# Which of the films with (100) faces meets a target work function

Among 10 films with (100) faces, which one reaches a work function of 4.8 eV, within 0.1 eV? Calculations with LDA in the unnamed code go through them one at a time. From previous calculations, the mean nearest-neighbour distance of every candidate is known. The table lists them.

| candidate | crystal structure | film | mean nearest-neighbour distance (Å) |
|---|---|---|---|
| HfAl3(100) | I4/mmm | 7.9 Å | 2.78 |
| ThPd2Si2(100) | I4/mmm | 10.4 Å | 2.52 |
| WMoSi4(100) | Cmmm | 9.0 Å | 2.51 |
| ZrHfC(100) | Pmn2_1 | 5.0 Å | 2.16 |
| Cu3Pt(100) | P2/m | 12.6 Å | 2.45 |
| Ni3SiGe2(100) | – | 8 Å, Si at the surface | 2.28 |
| Ni2SiGe(100) | P2_1 | 4.5 Å | 2.30 |
| TiVO4(100) | Cmmm | 12.8 Å | 1.82 |
| TiTaSi2(100) | Cmmm | 10.5 Å | 2.54 |
| Co3Pd2PtO6(100) | C2/m | 12.7 Å | 1.84 |

In earlier results for films with (100) faces, a smaller work function mostly came with a larger mean nearest-neighbour distance, so the mean nearest-neighbour distance serves as a guide.

Candidate one is HfAl3(100), and it gives 4.5 eV. The result is below the target. Moving to a smaller mean nearest-neighbour distance, we try ThPd2Si2(100) (2.52 Å), which gives 4.3 eV. The value for ThPd2Si2(100) drifted away from the target despite its mean nearest-neighbour distance. So mean nearest-neighbour distance is not all that matters, and the search carries on. Since the value falls short, we turn to Ni3SiGe2(100), with a smaller mean nearest-neighbour distance of 2.28 Å. The result is 5.0 eV. The last two results, taken on a straight line, suggest a mean nearest-neighbour distance of roughly 2.35 Å. Nearest to that among the rest is Ni2SiGe(100) (2.30 Å), giving 4.8 eV. That matches 4.8 eV closely enough, so this crystal is the one.